Which of the 16 crystals of space group I4_1/amd has a density of 8.08 g/cm³, give or take 0.20 g/cm³? I checked one candidate at a time with r2SCAN calculations in VASP. For guidance I had the mean atomic mass of all candidates already, as in this table.

```
candidate	mean atomic mass (u)
AuCl	116.2
CsReO4	63.9
CaHfN2	61.6
LiTlO2	60.8
CaCrO4	26.0
NaBiTe2	121.8
ZnCdO2	52.4
LiInS2	46.5
TiO2	26.6
Cu2PbO2	73.3
CdFe2O4	41.2
ZrHfO4	55.6
Mn3GaCo4	58.8
ScAsO4	30.6
Si2C	22.7
YScN2	40.5
```

Among crystals of space group I4_1/amd, a higher mean atomic mass has mostly gone with a higher density in earlier results. That steered which candidate I picked next.

YScN2 came first and gave 5.12 g/cm³. Since the result was too low, I moved to a crystal with a higher mean atomic mass, Cu2PbO2 (73.3 u), and got 8.10 g/cm³. Since this is within the tolerance, this crystal is the answer, found after two runs.